Calculations with PET-OMat-S+D3(BJ) in UPET determine at which strain along [11-20] under uniaxial stress the transverse strain of SiS2 (CdI2 type) reaches 0.119 % within 0.030 %. Computations were restricted to -1, -0.5, +0.5 and +1 %.

A first run at -1 % gives 0.243 %. -0.5 % is chosen next because the value is too high and a crystal that is stretched in one direction usually shrinks across it. It gives 0.135 %. This is within tolerance of the target, and the search ends.